Tuning the volume per atom of MgZn2O3 (Cm) through the share of Zn replaced by Cd

This search looks for the share of Zn replaced by Cd at which the volume per atom of MgZn2O3 (Cm) equals 12.5 Å³, with a tolerance of 0.1 Å³. The calculations are done with PBEsol in VASP 6.6.1. No setting other than 0, 25, 50, 75 and 100 % is available for a run.

Starting at 0 %, the calculation returns 11.9 Å³.

A value too low at the extreme setting leaves settings on one side only. Of these, 25 % comes next. Its result is 12.5 Å³.

The search ends here, after two runs. The result is within the tolerance.